The goal is a mean nearest-neighbour distance of 2.127 Å for NbCrN2 (P4/mmm), within 0.002 Å. We vary the strain along [001] under uniaxial stress and calculate each setting with PBEsol in Quantum ESPRESSO. The workflow accepts only -0.8, 0, +0.8 and +1.6 % as settings, so the answer has to come from this list.

At 0 %, the first calculation yields 2.110 Å. So far the result is too low. We know that stretching a crystal usually moves its atoms apart, so the next run uses +1.6 % and gives 2.135 Å. Fitting a straight line to the last two runs puts the target near +1.09 %. We take +0.8 %, the closest setting, which yields 2.126 Å. That is close enough to the target of 2.127 Å, and the search ends.

Here are all of these runs in one table, in the order we ran them.

\begin{tabular}{lr}
\hline
strain (\%) & mean nearest-neighbour distance (Å) \\
\hline
0 & 2.110 \\
1.6 & 2.135 \\
0.8 & 2.126 \\
\hline
\end{tabular}